### The maximum zone-centre phonon frequency without LO shift of crystals of four elements: picking a crystal that meets a target

We are looking for a maximum zone-centre phonon frequency without LO shift of 857.97 cm⁻¹, within 20.00 cm⁻¹, among 12 crystals of four elements. The maximum zone-centre phonon frequency without LO shift is calculated for one crystal at a time, with SevenNet-0 in SevenNet. From earlier calculations we already know the volume per atom of every candidate:

```
candidate    structure  volume per atom (Å³)
K3TaNb2O9       P4/mmm                  13.3
Mg3ZnSi2O8        R-3m                   9.8
PtIrWMo           Pmm2                  15.4
YAl2GaO6            R3                  10.4
LuMnAg2O4         C2/m                  14.4
Na2Li2SeS          R3m                  21.5
AlGa3Bi2As2         Cm                  28.2
AlInCu2O4        P-3m1                  12.2
SrZrRu2O6        Fm-3m                  12.1
Na2NbVO6         Fm-3m                  11.8
TiTaCo9Mo         P4mm                  11.8
SrHfRu6Si4      P6/mmm                  16.1
```

For crystals of four elements, earlier results show the volume per atom and the maximum zone-centre phonon frequency without LO shift mostly moving in opposite directions, so a larger volume per atom suggests a lower maximum zone-centre phonon frequency without LO shift. That guides our choice.

As a first try we take K3TaNb2O9. The calculated maximum zone-centre phonon frequency without LO shift is 778.99 cm⁻¹. This is too low, so a crystal with a smaller volume per atom is chosen next: Na2NbVO6, with a volume per atom of 11.8 Å³. It gives 858.84 cm⁻¹. This crystal fits the target, and the search is done.